# Setting the volume per atom of CrB (Cmcm) by strain along [010] under uniaxial stress

Which strain along [010] under uniaxial stress gives CrB (Cmcm) a volume per atom of 8.130 Å³? A deviation of up to 0.009 Å³ is accepted. The volume per atom is calculated with PBEsol in VASP 6.6.1. The available settings are -2, -1, 0, +1 and +2 %. No others can be computed.

Start at -1 %. This gives 8.091 Å³.

So far the result is too low. We know that stretching a crystal usually gives it more volume. That points to 0 %, which gives 8.133 Å³.

That is within the tolerance, so no further run is needed. Total: two runs.

The exact value 8.130 Å³ would fall at roughly -0.07 %, by interpolation between runs.